**Finding the strain along [111] under uniaxial stress that gives AlSb (zinc blende) a chosen band gap**

For AlSb (zinc blende), the task is to find the strain along [111] under uniaxial stress at which the band gap equals 1.50 eV to within 0.02 eV. The runs below are HSE06@PBE calculations done in GPAW. Note the two steps: the structures were relaxed with PBE, and the properties were calculated afterwards with a different method. Keep in mind that the settings are fixed in advance. Only -3, -2, -1 and 0 % can be used.

A first calculation at 0 % yields 1.78 eV. The first run was made at an extreme setting, and the result was above the target. This leaves settings on one side only. We therefore try -1 % next and obtain 1.66 eV. If we draw a straight line through the last two results, it meets the target at roughly -2.3 %. We use the closest setting, -2 %, and obtain 1.50 eV. This meets the tolerance, and the search finishes.